Here I try to find, out of 14 crystals of three elements, one whose volume per atom is 20.180 Å³ within 0.500 Å³. Each candidate is calculated separately with rev-vdW-DF2 in VASP.

For all candidates, the mean atomic mass is known in advance:

```
candidate	mean atomic mass (u)
Zr2PtS6 (P-31m)	63
MgTl2C2 (P-3m1)	91
PbZrO3 (P4mm)	69
Zr2SeS3 (P-6m2)	60
Zr2Te2C (I4/mmm)	90
VW3Se8 (Imm2)	103
BAsN2 (R3m)	28
ReMoTe4 (Cm)	132
Cd2SeS (Amm2)	84
PTeF (P-6m2)	59
PdAs2S6 (C2/m)	50
GePbBr6 (P312)	95
HfPbO3 (P4mm)	87
HfWTe4 (P3m1)	145
```

Earlier results for crystals of three elements show that those with a higher mean atomic mass mostly have a larger volume per atom. I used this to choose among the candidates.

Starting with HfWTe4, I obtain a volume per atom of 27.591 Å³. To bring the value down, I pick GePbBr6, with a lower mean atomic mass (95 u), and get 34.519 Å³. The result for GePbBr6 moved away from the target, against the rule of thumb, so the mean atomic mass is not all that counts. I continue the search. Since the value is above the target, I choose BAsN2, whose mean atomic mass is lower at 28 u. Its result is 12.224 Å³. The last two results, joined by a straight line, suggest a mean atomic mass of about 52 u. I take PdAs2S6 (50 u) as the nearest candidate left and get 19.791 Å³. This crystal meets the target of 20.180 Å³, which ends the search.